# Screening of crystals of space group C2/m by band gap

Using r2SCAN in VASP 6.6.1, the band gap of 10 crystals of space group C2/m is calculated one candidate at a time until one lies within 0.200 eV of 3.445 eV. Structural relaxation was done separately, with PBEsol, before these calculations. The mean atomic mass of each candidate is already known and is listed below.

| candidate | mean atomic mass (u) |
|---|---|
| ZnPb4Te3S2 | 134.11 |
| FeCo3Si2 | 48.14 |
| Ni2PdSb4 | 101.55 |
| Pd4SiGe | 87.73 |
| HfTi3O8 | 37.51 |
| NaLiAl2O4 | 18.49 |
| Y2Ge2O7 | 39.55 |
| GaIn4Te5 | 116.70 |
| Pt2Te3Se | 141.99 |
| Hf2TiVO8 | 48.65 |

For crystals of space group C2/m, earlier results indicate that the band gap is mostly smaller where the mean atomic mass is higher. The choice of candidates follows this.

1. Starting with Pt2Te3Se, the result is 0.000 eV.
2. This lies below the target. With its lower mean atomic mass of 87.73 u, Pd4SiGe is calculated next and gives 0.000 eV.
3. The result falls short of the target. The next candidate therefore has a lower mean atomic mass: HfTi3O8 (37.51 u), which gives 2.357 eV.
4. This is too low, so a crystal with a lower mean atomic mass is next: NaLiAl2O4, with a mean atomic mass of 18.49 u. It gives 6.565 eV.

For the target of 3.445 eV, the computed values and the search rule place the required mean atomic mass between 18.49 u and 37.51 u. No remaining candidate has mean atomic mass in this range, so the search was stopped after four runs. The nearest value obtained was 2.357 eV, for HfTi3O8.